# Finding the biaxial strain in the (010) plane that gives ScInO3 (C2/m) a chosen mean nearest-neighbour distance

We want to find the biaxial strain in the (010) plane at which ScInO3 (C2/m) has a mean nearest-neighbour distance of 2.081 Å, give or take 0.002 Å. To do so, we run calculations with PET-OMAD-S in UPET. The calculations can only be carried out at a fixed set of settings, namely 0, +1, +2 and +3 %.

The first run, at 0 %, gives 2.049 Å. With the current result too low, physics offers a clear hint: stretching a crystal usually moves its atoms apart. Following that hint, the search moves to +1 %, which gives 2.059 Å. If the result changed in a straight line, the target would lie at about +3.2 %. The run at +3 %, the nearest available setting, gives 2.081 Å. This result is within the tolerance, which brings the search to an end.